Calculations with mBJ in VASP are made one candidate at a time, to find which of 11 crystals of space group P6_3/mmc has a minimum direct gap of 2.43 eV, within 0.10 eV. The structures themselves come from an earlier relaxation with PBEsol.

The mean atomic mass of every candidate is already known and is listed below.

\begin{tabular}{lr}
\hline
candidate & mean atomic mass (u) \\
\hline
BaAgSb & 122.3 \\
CsYO2 & 63.5 \\
InCuO2 & 52.6 \\
ScN & 29.5 \\
Cs3AgO & 104.5 \\
CO2 & 14.7 \\
YAgO2 & 57.2 \\
InAgO2 & 63.7 \\
GaInO3 & 46.5 \\
YScO3 & 36.4 \\
MgO & 20.2 \\
\hline
\end{tabular}

A useful pattern holds for crystals of space group P6_3/mmc in earlier results: a higher mean atomic mass mostly comes with a smaller minimum direct gap.

A calculation for GaInO3 opens the search and yields 3.99 eV. Too high, then. Next is InAgO2, whose mean atomic mass of 63.7 u is higher, and it yields 2.43 eV. This crystal fits, and the search ends here.